## Search over pressure for a target mean nearest-neighbour distance of AgCl (rock salt)

Using r2SCAN+D3(BJ) in GPAW 26.7.0, I searched for the pressure at which AgCl (rock salt) has a mean nearest-neighbour distance of 2.7232 Å, within 0.0030 Å. The answer has to come from runs at 0, 1, 2 and 4 GPa, as I cannot run at any other setting.

I started at 0 GPa, which gives 2.7537 Å. The current value is too high. From physics, pressure usually brings the atoms closer together. The next setting is therefore 1 GPa, and there the value is 2.7380 Å.

Taking the last two runs and joining them by a straight line gives about 1.9 GPa for the target. Running 2 GPa, the closest available, gives 2.7234 Å. I accepted this value, since it lies within the tolerance, and made no further runs.